The question was which of 11 crystals that contain nickel would give a mean nearest-neighbour distance of 2.609 Å, with a tolerance of 0.020 Å. Candidates were calculated one after the other with HSE06 in the unnamed plane-wave code.

The known mean atomic mass of each candidate is given below.

```
candidate   structure  mean atomic mass (u)
NiCu7           Fm-3m                 62.94
Al2NiCu       Heusler                 44.05
Ni2Mo            Immm                 71.11
Al4CoNi3       P4/mmm                 42.87
MnNiF6            R-3                 28.45
Ni4Sn2BiSb     I4/mmm                100.37
InNiSn         I4/mmm                 97.41
Al3NiRu2       P4/mmm                 56.96
LiCoNiGe        F-43m                 49.30
La2NiO4        I4/mmm                 57.22
BaNiIr2           R3m                145.12
```

We used a trend seen in earlier results for crystals that contain nickel: a higher mean atomic mass mostly went with a larger mean nearest-neighbour distance.

The calculation for the first candidate, MnNiF6, gave 1.828 Å.

Because the last result was too low, BaNiIr2, with a higher mean atomic mass of 145.12 u, was calculated next and gave 2.604 Å.

This crystal met the requirement, and no further candidates were checked.